The goal is a net spin moment per atom of 1.7 μB, within 0.1 μB. We test 15 films with (100) faces one by one, using PBEsol in VASP.

The table lists the density of states near the Fermi level of each candidate, taken from earlier calculations.

```
candidate      crystal structure                     film  DOS within 0.2 eV of the Fermi level (states/eV per atom)
MnGaFeBi(100)             Pmn2_1                    4.1 Å                                                      1.010
CaMnBi2(100)              P4/nmm                    9.0 Å                                                      0.657
FeCoTe2(100)                Imm2                    5.9 Å                                                      0.807
ZrCoH3(100)                 Cmcm                    3.5 Å                                                      0.426
FeCo4(100)                  C2/m                    3.6 Å                                                      1.120
Fe2Ni5(100)                 C2/m                   10.0 Å                                                      1.129
Co2Si(100)                  Pnma                    7.2 Å                                                      1.155
Mn2FeSn(100)                Ama2                    4.2 Å                                                      0.994
CoAgIr(100)                 Imm2                    6.7 Å                                                      1.312
Fe4Ni(100)                     –  12 Å, Fe at the surface                                                      1.130
CoNi2(100)                  C2/m                   18.0 Å                                                      1.313
V2Ga4In(100)                   –   9 Å, In at the surface                                                      0.666
FeCoB2(100)               Pmn2_1                    9.0 Å                                                      0.608
NbVO4(100)                  Imm2                    7.9 Å                                                      0.277
Mn2AlB2(100)                Cmmm                   10.1 Å                                                      0.593
```

Earlier results for films with (100) faces show that a higher density of states near the Fermi level mostly goes with a larger net spin moment per atom. This guides the choice. First, CaMnBi2(100): the net spin moment per atom is 0.7 μB. Since this is too low, a crystal with a higher density of states near the Fermi level is taken next: FeCo4(100), with a density of states near the Fermi level of 1.120 states/eV per atom, which gives 1.9 μB. A linear estimate from the last two results points to a density of states near the Fermi level near 1.043 states/eV per atom. The closest remaining candidate is MnGaFeBi(100) (1.010 states/eV per atom). Its result is 1.4 μB. The search ended without a match. The results so far and the search rule place the wanted density of states near the Fermi level between 1.010 states/eV per atom and 1.120 states/eV per atom. No untried candidate falls in that range. The closest result was that of FeCo4(100), at 1.9 μB.